For ZrHf2Te2Se4 (P3m1), I searched for the biaxial strain in the (0001) plane that gives a mean nearest-neighbour distance of 2.752 Å, within 0.002 Å. The runs used r2SCAN+D3(BJ) in VASP 6.6.1. The runs are limited to -1, 0, +1 and +2 %.

I started at 0 %. That gives 2.742 Å. The current value is too low. The relevant fact here is that stretching a crystal usually moves its atoms apart. Following it, the next setting is +1 %. That run gives 2.749 Å.

Still short of the target, though in the right direction. At +2 % the result is 2.757 Å. So there is no setting that works. 2.752 Å lies between what +1 % and +2 % give, and they are adjacent. Both results are outside the tolerance. Of the two, +1 % is closer at 2.749 Å. A straight-line estimate gives about +1.4 % for the target.